Question: which biaxial strain in the (001) plane brings the density of NbO2 (C2/m) to 4.939 g/cm³, within 0.007 g/cm³? We use PBE calculations in VASP to find out. You can run the calculation at 0, +0.75, +1.5 and +2.25 %, but at no other setting.

Run 1 is at 0 %. We get 5.035 g/cm³.

So far the result is too high. We use a known fact here: stretching a crystal usually lowers its density. This points to +1.5 %, which gives 4.940 g/cm³. The result is within the tolerance. The search is done.